Finding the biaxial strain in the (0001) plane that gives AlGa2N3 (P3m1) a chosen mean nearest-neighbour distance

For AlGa2N3 (P3m1), we want to find the biaxial strain in the (0001) plane at which the mean nearest-neighbour distance comes to 1.927 Å, within 0.001 Å. We answer this with calculations using SevenNet-l3i5+D3(BJ) in SevenNet. Before we look for an answer, keep in mind that calculations can only be run at a fixed set of settings, namely -1.5, -0.75, 0, +0.75 and +1.5 %.

We begin at 0 %. This first run gives 1.921 Å.

At this point the result is too low. Here a basic fact helps us: stretching a crystal usually moves its atoms apart. Following it, we choose +0.75 % for the next run and obtain 1.927 Å.

This is within the tolerance, so we stop. In total the search needed two runs.